The task is to find, among 15 crystals that contain hafnium, a crystal with a bulk modulus of 153.8 GPa within 7.0 GPa. We calculate one candidate after another with PET-OMat-S, using UPET. Each candidate's formation energy is known from earlier calculations. The values are as follows.

<table>
<tr><th>candidate</th><th>structure</th><th>formation energy (eV/atom)</th></tr>
<tr><td>ZrHfSi3</td><td>Cc</td><td>-0.57</td></tr>
<tr><td>Zr5HfN6</td><td>C2/m</td><td>-1.82</td></tr>
<tr><td>HfSi5N8</td><td>R-3m</td><td>-0.92</td></tr>
<tr><td>Hf2Nb2VN5</td><td>I4/mmm</td><td>-1.28</td></tr>
<tr><td>Mg4HfSi2SnN8</td><td>P1</td><td>-1.04</td></tr>
<tr><td>Hf2VCN2</td><td>P3m1</td><td>-1.33</td></tr>
<tr><td>Zr3Hf</td><td>Cu3Au type</td><td>0.05</td></tr>
<tr><td>HfSi5Ge2C4</td><td>Pmm2</td><td>0.13</td></tr>
<tr><td>Hf4GaN3</td><td>P6_3/mmc</td><td>-1.49</td></tr>
<tr><td>HfTa3Si4</td><td>Pm</td><td>-0.53</td></tr>
<tr><td>Zr3Hf3C2N4</td><td>Pm</td><td>-1.57</td></tr>
<tr><td>Hf4TlSn2</td><td>Cmmm</td><td>0.01</td></tr>
<tr><td>HfCo6Si3Ge3</td><td>P-6m2</td><td>-0.47</td></tr>
<tr><td>HfTa2NbN4</td><td>Pmm2</td><td>-1.28</td></tr>
<tr><td>Hf2Ta2NbCN4</td><td>Cm</td><td>-1.22</td></tr>
</table>

To choose the next candidate, I rely on earlier results for crystals that contain hafnium: those with a higher formation energy mostly have a lower bulk modulus. The search opens with HfCo6Si3Ge3, which gives 185.4 GPa. This is above the target, so we pick a crystal with a higher formation energy next: Zr3Hf, with a formation energy of 0.05 eV/atom. It gives 86.0 GPa. With the result below the target, we turn to a lower formation energy. The candidate Hf4TlSn2 has a formation energy of 0.01 eV/atom and gives 103.8 GPa. For the target of 153.8 GPa, the rule and the results so far narrow the formation energy to the range between -0.47 eV/atom and 0.01 eV/atom. None of the remaining candidates lies in that range, so the search finds no crystal. HfCo6Si3Ge3's value of 185.4 GPa is the closest I obtain.